The aim is to determine the pressure for which LiBr (wurtzite) attains a maximum zone-centre phonon frequency without LO shift of 361 cm⁻¹, within a tolerance of 3 cm⁻¹. The calculations are carried out in VASP with PBEsol. Calculations are available only at the following settings: 0, 1.5, 3 and 4.5 GPa.

The initial setting is 0 GPa, and the corresponding result is 335 cm⁻¹.

At the extreme setting used first, the value was too low. This leaves only the settings on one side to be tried. The run at 1.5 GPa gives 360 cm⁻¹. The result is within the tolerance, so no further run is needed. In total, two runs were made.